# Finding a specified ionisation energy among films with (110) faces

Which of 17 films with (110) faces has an ionisation energy of 4.46 eV, within 0.10 eV? We answer this by calculating one candidate at a time with RPBE in GPAW. All structures come from a preceding relaxation carried out with PBE. Previous calculations provide the band gap of all candidates, and we summarise them in the table that follows.

```
candidate      crystal structure                     film  band gap (eV)
Ga2AsP(110)               Pmc2_1                    3.4 Å            2.2
ZnS(110)             zinc blende                    3.8 Å            3.1
BN(110)              zinc blende                    6.4 Å            2.3
SiC(110)             zinc blende          4.7 Å, H-capped            2.9
MgO(110)                       –  10 Å, Mg at the surface            2.1
Mg5Zn2O7(110)                  –  10 Å, Zn at the surface            1.2
NaAgO(110)          half-Heusler                    6.0 Å            0.5
AlAs(110)            zinc blende                    4.1 Å            2.0
ZrSnSe4(110)                Imma                    5.4 Å            0.7
SiCO4(110)                C222_1                    4.5 Å            6.7
HgSe(110)            zinc blende                    6.6 Å            0.8
Si(110)                     Ia-3          9.4 Å, H-capped            0.5
SiSn(110)            zinc blende          6.4 Å, H-capped            1.6
SnPbTe2(110)              P4/mmm                    9.7 Å            0.4
BeS(110)             zinc blende                   12.1 Å            4.4
CsKF2(110)                P4/mmm                    5.8 Å            4.1
ZrTiO4(110)               Pmc2_1                    7.2 Å            3.3
```

Previous results for films with (110) faces suggest a rule we can use here: a larger band gap mostly comes with a higher ionisation energy. We pick candidates accordingly. We begin with ZrTiO4(110). Result: 7.30 eV. That is too high, so a crystal with a smaller band gap is next: SnPbTe2(110), with a band gap of 0.4 eV. It gives 4.06 eV. A straight line through the two latest points gives a band gap of about 0.8 eV. The nearest candidate left is HgSe(110) (0.8 eV), which gives 5.21 eV. Too high. The next candidate should have a smaller band gap, so we take Si(110), whose band gap is 0.5 eV. Result: 4.47 eV. This crystal is therefore the one we were looking for, and the search ends after four runs.